Among 11 crystals that contain selenium, we searched for one with a Fermi velocity of 3.0 ×10⁵ m/s, within 0.2 ×10⁵ m/s, calculating the Fermi velocity with LDA in CP2K 2026.2 for one candidate at a time. For each candidate, the mean nearest-neighbour distance had been obtained in earlier calculations. These values are shown below.

| candidate | structure | mean nearest-neighbour distance (Å) |
|---|---|---|
| Fe2TeSe | P4mm | 2.419 |
| Cd2TeSe | R-3m | 2.860 |
| NiTeSe | P3m1 | 2.445 |
| NiSe | NiAs type | 2.444 |
| CdSnTeSe | P4/mmm | 2.947 |
| TiSe2 | CdI2 type | 2.516 |
| SnTeSe | P3m1 | 2.864 |
| TiSe | NiAs type | 2.551 |
| ZrSeS | R3m | 2.585 |
| ZnGeSe2 | R-3m | 2.662 |
| InAgSe2 | P3m1 | 2.558 |

For crystals that contain selenium, earlier results indicated that the Fermi velocity was mostly higher when the mean nearest-neighbour distance was larger. The choice of candidates followed this trend.

The calculation for NiSe, the first candidate, yielded 4.2 ×10⁵ m/s. As the result was too high, Fe2TeSe followed, with a smaller mean nearest-neighbour distance of 2.419 Å. It gave 2.8 ×10⁵ m/s. This crystal was therefore identified as the one sought, and the search ended after two runs.